This section determines the share of In replaced by Y for which In2O3 (R-3c) has a volume per atom of 12.33 Å³, with a tolerance of 0.09 Å³. The calculations were done with the unnamed plane-wave code at the HSEsol level. Runs are limited to 0, 25, 50, 75 and 100 %.

Run 1 at 25 % gives 12.82 Å³.

The result exceeds the target. A second run at 50 %, needed to establish the direction, yields 13.21 Å³.

The result moved away from the target. A run on the opposite side, at 0 %, yields 12.38 Å³.

The result is within the tolerance, so no further runs are needed. Total: three runs.